Question: at which pressure does the mean nearest-neighbour distance of Mo (bcc) reach 2.7257 Å, within 0.0007 Å? Answered by calculations with r2SCAN in GPAW 26.7.0. Given: calculations can be carried out at 0, 1.5, 3 and 4.5 GPa and at no intermediate or further setting.

Starting at 0 GPa: 2.7302 Å.

The value is too high. Given that pressure usually brings the atoms closer together, the appropriate next setting is 1.5 GPa. The run with 1.5 GPa gives 2.7252 Å. The result lies within the tolerance around the target 2.7257 Å. The search stops after two runs.